Determination of the biaxial strain in the (010) plane that yields a target strain normal to the plane in PdPt3Si2 (Amm2)

At which biaxial strain in the (010) plane does the strain normal to the plane of PdPt3Si2 (Amm2) attain -1.5 %, within a tolerance of 0.3 %? This question is addressed by PBEsol calculations in VASP. The set of settings at which runs were possible comprises -2, -1, +1 and +2 % and no others.

The first run, at +2 %, gives -2.8 %.

The current value is too low. As a crystal that is stretched in a plane usually gets thinner across it, the appropriate next setting is +1 %, for which the calculation returned -1.4 %.

The value thus meets the target of -1.5 % within the stated tolerance, and the search ends here after two runs.

An interpolation between the calculated points places exactly -1.5 % at about +1.07 %.